At which biaxial strain in its plane does the maximum zone-centre phonon frequency without LO shift of ScSbTe2Se (single layer) come to 252 cm⁻¹, within 1 cm⁻¹? We answer this with LDA calculations in CP2K. Runs are available at 0, +1, +2 and +4 % and at no other setting.

Our first run uses 0 % and returns 258 cm⁻¹. With the first run at an end setting already too high, the search continues in the one direction left open. It tries +2 % and obtains 246 cm⁻¹. A straight line through the two latest points meets the target near +1.0 %. At +1 %, the closest available setting, we obtain 252 cm⁻¹. The value is close enough to the target, so the search concludes after three runs.